We seek the biaxial strain in the (001) plane at which the density of Al6PtIr2 (Pmmm) equals 7.90 g/cm³ to within 0.01 g/cm³. The calculations use PBEsol as implemented in VASP 6.6.1. Runs are limited to -1, -0.5, 0, +0.5 and +1 %, and no intermediate settings are available.

The initial calculation at 0 % yields 8.02 g/cm³. So far the value is too high. It is known that stretching a crystal usually lowers its density. The search therefore moves to +0.5 %, which gives 7.96 g/cm³.

From the last two runs, a linear estimate puts the target at roughly +1.00 %. The run at +1 %, the nearest available setting, gives 7.91 g/cm³. The target value is thus reached within the tolerance, and the search ends at this point.

A summary of these runs, in the order in which they were performed, is given in the following table.

```
strain (%)	density (g/cm³)
0	8.02
0.5	7.96
1	7.91
```